# Mean nearest-neighbour distance of PtTeS (P6_3mc) as a function of number of layers

The aim is to set the number of layers so that PtTeS (P6_3mc) reaches a mean nearest-neighbour distance of 2.564 Å, to within 0.002 Å. Calculations with PBE+D3(BJ) in GPAW are used for this. Runs are only possible at 1, 2, 3 and 5 layers.

The first run is at 1 layer. It gives 2.532 Å.

The first setting was the outermost one available. Its value was too low. So the remaining choices all lie on one side. We try 3 layers next and obtain 2.556 Å.

We have not gone far enough. The next run is at 5 layers, a step further on. It returns 2.563 Å.

The result falls within the tolerance. No further runs are needed.

For reference, the runs are set out below in the order in which they were done.

| layers | mean nearest-neighbour distance (Å) |
|---|---|
| 1 | 2.532 |
| 3 | 2.556 |
| 5 | 2.563 |